The question is at which share of Sn replaced by Ge the lattice parameter a of CdSnAs2 (I-42d) reaches 8.4704 Å, within 0.0100 Å. I answered it with r2SCAN calculations in VASP 6.6.1. The settings available to me are 0, 25, 50, 75 and 100 %, and nothing in between.

The first run, at 50 %, gives 8.5782 Å. The value is above the target. With a single run the direction is unclear, so I tried 100 %. That gives 8.4649 Å. That result meets the target within the tolerance. No further runs are needed.